To establish the pressure that gives MgS (rock salt) a volume per atom of 17.32 Å³ (tolerance 0.03 Å³), a series of PBEsol calculations was performed with the unnamed plane-wave code. Runs are available at -2, -1, 0, 0.3, 0.7, 5, 7.5 and 10 GPa and at no other settings.

The first run was performed at -2 GPa and gave 17.87 Å³. It is known that pressure lowers the volume per atom. With the current value too high, the search moved to 0.3 GPa, where the result was 17.33 Å³. The result is within the tolerance, and no further runs were needed. In total the search took two runs.